Which of the crystals that contain oxygen has the wanted effective electron mass

Among 11 crystals that contain oxygen, we looked for one with an effective electron mass of 0.629 mₑ, within 0.020 mₑ. The effective electron mass was calculated with PBEsol in GPAW, candidate by candidate.

Earlier calculations gave the minimum direct gap of each candidate. The table lists them.

```json
[
  {"candidate": "ZrSi2GeO8", "structure": "C2/m", "minimum direct gap (eV)": 2.99},
  {"candidate": "MgSiO3", "structure": "Pnma", "minimum direct gap (eV)": 5.92},
  {"candidate": "Ba2SrTi3O9", "structure": "Cm", "minimum direct gap (eV)": 2.35},
  {"candidate": "Ge2OF2", "structure": "P4_2/nmc", "minimum direct gap (eV)": 2.70},
  {"candidate": "Mg2SnO4", "structure": "I-42d", "minimum direct gap (eV)": 2.11},
  {"candidate": "Sr3ZrHf2O9", "structure": "P4/mmm", "minimum direct gap (eV)": 3.71},
  {"candidate": "RbAlO2", "structure": "Fd-3m", "minimum direct gap (eV)": 3.32},
  {"candidate": "ZrSi4GeO12", "structure": "C2", "minimum direct gap (eV)": 4.86},
  {"candidate": "Zn4S3O", "structure": "Cm", "minimum direct gap (eV)": 0.68},
  {"candidate": "ZrCdO3", "structure": "R3c", "minimum direct gap (eV)": 2.56},
  {"candidate": "Mg2GeSnO6", "structure": "Cm", "minimum direct gap (eV)": 0.60}
]
```

We relied on a trend seen in crystals that contain oxygen. Where the minimum direct gap was larger, the effective electron mass was mostly larger too. The next candidate was picked on that basis.

1. A first calculation on ZrCdO3 gave an effective electron mass of 0.408 mₑ.
2. The value fell short, so we moved to a larger minimum direct gap. Sr3ZrHf2O9, at 3.71 eV, gave 0.505 mₑ.
3. A linear estimate placed the target at a minimum direct gap of about 5.18 eV. Among the remaining crystals, ZrSi4GeO12 was closest at 4.86 eV. It came out at 0.634 mₑ.

The crystal matched the target. We stopped here.